### Finding the biaxial strain in the (001) plane that sets the mean nearest-neighbour distance of Ta2Nb4AsP5 (Imm2)

For Ta2Nb4AsP5 (Imm2), the biaxial strain in the (001) plane is varied until the mean nearest-neighbour distance lies within 0.0010 Å of 2.5257 Å. The mean nearest-neighbour distance at each setting is calculated with PBEsol in VASP. Runs are available only at -1.5, -0.75, 0, +0.75 and +1.5 %.

The first run, at 0 %, gives 2.5214 Å. The current value is too low, and stretching a crystal usually moves its atoms apart. This points to +0.75 % as the next setting. It gives 2.5256 Å. This meets the target of 2.5257 Å within the allowed deviation. No further runs are needed.